### Searching among crystals of two elements for a chosen elastic constant C11

Here we search among 11 crystals of two elements for a crystal with an elastic constant C11 of 124.0 GPa, give or take 10.0 GPa. Each candidate is calculated separately with r2SCAN in VASP. Before we start, it helps to look at what earlier calculations tell us. The following table gives the mean nearest-neighbour distance for each candidate.

```
candidate     structure  mean nearest-neighbour distance (Å)
FeSi              P2_13                                2.257
NiO                R-3m                                2.081
Mg2Cu      antifluorite                                2.698
BeS            wurtzite                                2.109
ScGa3        Cu3Au type                                2.884
LaAg3             Fm-3m                                3.091
Si5Sn              P3m1                                2.386
NbAl             P4/mmm                                2.827
SnC           rock salt                                2.377
TiO2           fluorite                                2.079
CdO            P4_2/mnm                                2.173
```

To choose among the candidates, we rely on earlier results for crystals of two elements. In those, a larger mean nearest-neighbour distance has mostly been accompanied by a lower elastic constant C11. Our first choice is NiO. Its elastic constant C11 turns out to be 350.7 GPa. This is too high, so we next try a crystal with a larger mean nearest-neighbour distance: Mg2Cu, whose mean nearest-neighbour distance is 2.698 Å. It gives 80.2 GPa. That falls short of the target, so we move to a smaller mean nearest-neighbour distance and calculate Si5Sn (2.386 Å). The result is 164.1 GPa. This is where the search finishes, and it finishes without finding the crystal we wanted. From what we have learned so far, and following the rule behind the search, its mean nearest-neighbour distance ought to fall between 2.386 Å and 2.698 Å. None of the remaining candidates has a mean nearest-neighbour distance in that interval, so no further runs are needed. For reference, the best result came from Si5Sn, at 164.1 GPa.